Determination of the share of As replaced by Sb at which AlGa3In2As6 (Cm) attains a specified formation energy

A value of the share of As replaced by Sb is sought for which AlGa3In2As6 (Cm) has a formation energy of -0.08 eV/atom, within 0.01 eV/atom. The formation energy is calculated with PBEsol using VASP. Runs are limited to the following settings: 0, 33.3, 50, 83.3 and 100 %.

A first calculation is made at 83.3 %, with the result -0.10 eV/atom.

Too low a value is obtained, and with one run alone the direction cannot be judged. A second run at 50 % gives -0.16 eV/atom.

A straight line through the last two runs reaches the target at about 94 %. The nearest available setting, 100 %, gives -0.08 eV/atom.

Agreement with the target within the tolerance is reached, and the search is closed, three runs having been made.